To find which of 12 crystals of space group R3m has an elastic constant C13 of 38.2 GPa within 1.0 GPa, we run PET-OMAD-S calculations in UPET, one candidate at a time. From earlier calculations, we have the following values of mean nearest-neighbour distance for the candidates.

```
candidate,mean nearest-neighbour distance (Å)
Li4CdPdPb2,2.768
Zr3HfWC5,2.278
Cd2Hg3Se2S3,2.558
InAlSb2,2.704
Al7SbAs6,2.470
Hg2SeS,2.568
Al4In3Sb4As3,2.598
Zn5Te3Se2,2.515
Si6GeC7,1.893
GaSbP6,2.314
Si9Sn,2.369
Mg2BeCd2Te5,2.683
```

Looking at earlier results for crystals of space group R3m, a larger mean nearest-neighbour distance usually comes with a lower elastic constant C13. The search makes use of this.

Starting with Mg2BeCd2Te5, the calculation gives 27.2 GPa.

The last result is too low, which points to a crystal with a smaller mean nearest-neighbour distance. For Al4In3Sb4As3, with 2.598 Å, we get 29.2 GPa.

The last two results, joined by a straight line, suggest a mean nearest-neighbour distance of about 2.216 Å. The closest remaining match is Zr3HfWC5, with 2.278 Å, giving 151.3 GPa.

A linear estimate from the last two results points to a mean nearest-neighbour distance near 2.574 Å. The nearest remaining candidate is Hg2SeS, at 2.568 Å, which yields 38.3 GPa.

That makes it the crystal the search was after, and it ends after four runs.